### Which biaxial strain in the (0001) plane gives SiGe3 (P3m1) the right mean nearest-neighbour distance

So, for SiGe3 (P3m1): which biaxial strain in the (0001) plane brings its mean nearest-neighbour distance to 2.432 Å, to within 0.002 Å? We'll work it out with PBE, using CP2K. Keep in mind that the choices are -2.25, -1.5, -0.75 and 0 %. We can't do a run at any other setting.

The first run, at 0 %, gives 2.454 Å. We know that stretching a crystal usually moves its atoms apart. With the current value too high, the sensible next step is -1.5 %, and that gives 2.432 Å. That's within the tolerance of the target, so we can stop here.